The task is to bring the volume per atom of AlAs (zinc blende) to 23.616 Å³, within 0.020 Å³, by changing the strain along [111] under uniaxial stress. Each run is a PBE calculation in ABINIT. The available settings are 0, +0.75, +1.5 and +2.25 %. Runs at any other setting are not possible.

Our first calculation is at +1.5 %. It yields 23.722 Å³.

From physics we know that stretching a crystal usually gives it more volume. The current value is too high, so we move to 0 %. The result is 23.503 Å³.

We draw a straight line through the last two results. It meets the target near +0.77 %. We run at +0.75 %, the closest setting, and get 23.611 Å³.

This meets the target. The search is over after three runs.